A search among crystals that contain fluorine for a given exciton binding energy

The aim is to identify, among 10 crystals that contain fluorine, one with an exciton binding energy of 0.81 eV within 0.04 eV. The candidates are calculated one after the other with HSE06+BSE in VASP 6.6.1. The crystal structures had been relaxed beforehand with r2SCAN.

For each candidate, the refractive index at 589 nm with excitons has already been calculated. The values are given below.

```
candidate  structure  refractive index at 589 nm, with excitons
CaF2           P-62m                                        1.6
Ca4Cl5F3          Pm                                        1.8
PbF2        fluorite                                        2.0
HfZnF6           R-3                                        1.6
CaHF          P4/nmm                                        1.8
CaF2          rutile                                        1.5
Ca4ClF7           Pm                                        1.6
BaF2           P-62m                                        1.7
Ca3PbF8        Pm-3m                                        1.7
CaPb3F8        Pm-3m                                        1.9
```

For crystals that contain fluorine, a higher refractive index at 589 nm with excitons has mostly been found to go with a smaller exciton binding energy in earlier results, and the choice of the next candidate is guided accordingly.

The first candidate is Ca4ClF7, for which an exciton binding energy of 1.10 eV is obtained. To lower the result, a crystal with a higher refractive index at 589 nm with excitons is required, and BaF2, with 1.7, is selected. It gives 1.15 eV. The result obtained for BaF2 does not follow the expected trend and moves away from the target. Hence the refractive index at 589 nm with excitons is not all that counts, and additional candidates are calculated. Since the value exceeds the target, a candidate with a higher refractive index at 589 nm with excitons is chosen, namely Ca4Cl5F3 (1.8). The calculation yields 0.86 eV. A crystal with a higher refractive index at 589 nm with excitons is needed because the last value is too high. The choice falls on CaPb3F8 (refractive index at 589 nm with excitons 1.9), which gives 0.99 eV. The calculation for CaPb3F8 leads away from the target, contrary to the rule of thumb. Other factors besides the refractive index at 589 nm with excitons must be involved, and the search is resumed. To lower the result, a crystal with a higher refractive index at 589 nm with excitons is required, and PbF2, with 2.0, is selected. It gives 0.82 eV. With this, the crystal that was sought has been found.